### Which of the crystals of space group I4_1/amd meets a target mean nearest-neighbour distance?

Which of 12 crystals of space group I4_1/amd has a mean nearest-neighbour distance of 2.4434 Å, within 0.0400 Å? To answer this, the mean nearest-neighbour distance is calculated candidate by candidate at the PBE level using CP2K.

For each candidate, the mean atomic mass is available in advance and is shown below.

| candidate | mean atomic mass (u) |
|---|---|
| SnSiO4 | 35.1 |
| ZrSiO4 | 30.6 |
| NaMo2O4 | 39.8 |
| LaGe2 | 94.7 |
| MgO2 | 18.8 |
| LiInO2 | 38.4 |
| YVO4 | 34.0 |
| Tl2Ru | 169.9 |
| LaPO4 | 39.0 |
| Si | 28.1 |
| LuVS4 | 59.0 |
| ScGaN2 | 35.7 |

Earlier results for crystals of space group I4_1/amd indicate that those with a higher mean atomic mass mostly also have a larger mean nearest-neighbour distance, and this trend guides the choice of candidates.

1. The search starts with NaMo2O4, yielding 2.1060 Å.
2. As this falls short of the target, a crystal with a higher mean atomic mass is chosen next: LaGe2, with 94.7 u, which gives 2.8237 Å.
3. A linear estimate from the last two results suggests that the target corresponds to a mean atomic mass near 65.6 u. The nearest remaining candidate is LuVS4, with 59.0 u, which yields 2.2471 Å.

The search concludes without identifying a suitable crystal. The data gathered so far, together with the search criterion, place the required mean atomic mass in the range 59.0 u to 94.7 u, yet no candidate still awaiting calculation lies in this range. The nearest value, 2.2471 Å, belongs to LuVS4.